Among 9 crystals of space group P4/mmm, we search for one with a bulk modulus of 240.14 GPa within 5.00 GPa. Candidates are computed one by one using BEEF-vdW in VASP.

The table below lists the mean nearest-neighbour distance of each candidate, known from earlier calculations.

| candidate | mean nearest-neighbour distance (Å) |
|---|---|
| BaYSe2F | 2.724 |
| TaPd | 2.829 |
| Hf3Pd5 | 2.806 |
| Y2Sc2O | 2.530 |
| In2Co | 2.705 |
| In2Rh | 2.794 |
| TaPt | 2.832 |
| Pt2SeS | 2.608 |
| TiNbAl2 | 2.832 |

Earlier results for crystals of space group P4/mmm indicate that those with a larger mean nearest-neighbour distance mostly have a higher bulk modulus, which is used to guide the search.

1. The calculation for Pt2SeS comes first and returns 122.70 GPa.
2. Since the value is too low, Hf3Pd5 is tried next, having a larger mean nearest-neighbour distance of 2.806 Å. It yields 151.07 GPa.
3. A larger mean nearest-neighbour distance is needed, and TaPt (2.832 Å) is calculated next, returning 237.86 GPa.

With this, the crystal sought is found after three runs.